# Which of the crystals that contain germanium has the wanted band gap

The task is to find, among 13 crystals that contain germanium, one with a band gap of 0.9 eV ± 0.2 eV. Candidates are calculated one by one with GLLB-SC in GPAW. The structures were relaxed with PBE before these calculations.

The mean atomic mass of each candidate is already known:

```
candidate      structure  mean atomic mass (u)
SiGe         zinc blende                    50
Si6Ge5Sn              Cm                    54
Si8GeSnC10          C222                    27
SrGeO3               R32                    42
Ge2Sn2Te3Se           Cm                   106
Si2Ge3Sn           I-4m2                    65
Mg14SiGeN12         I222                    22
GeO2            P4_2/mnm                    35
Si13Ge3               Cm                    36
Hf5GeN8               Pm                    77
GeSiC2              P3m1                    31
MgGeN2            Pna2_1                    31
Si4GeSnN8             Pm                    30
```

The candidates are crystals that contain germanium. In earlier results for such crystals, a higher mean atomic mass mostly went with a smaller band gap. This rule guides the search.

1. The first calculation, for Mg14SiGeN12, gives 3.4 eV.
2. This is above the target. A candidate with a higher mean atomic mass is needed, and Si6Ge5Sn (54 u) is chosen. It gives 0.5 eV.
3. By a straight line through the last two results, the target lies near a mean atomic mass of 50 u. SiGe comes closest among the rest (50 u) and gives 1.0 eV.

This crystal matches the target. The search ends after three runs.